This section looks for the strain along [1-100] under uniaxial stress that brings the volume per atom of In2O3 (R-3c) to 12.626 Å³ within 0.008 Å³. Each run is an HSE06 calculation in VASP. The available settings are -4.5, -3, -1.5 and 0 %. Nothing in between can be computed.

Starting at 0 %, we obtain 12.736 Å³. We know that stretching a crystal usually gives it more volume. With the current value too high, that points towards −1.5 %, and the run there gives 12.684 Å³. A straight line through the last two runs reaches the target at about −3.2 %. The nearest setting available is −3 %, which gives 12.626 Å³. That is close enough to 12.626 Å³, and the search ends after three runs.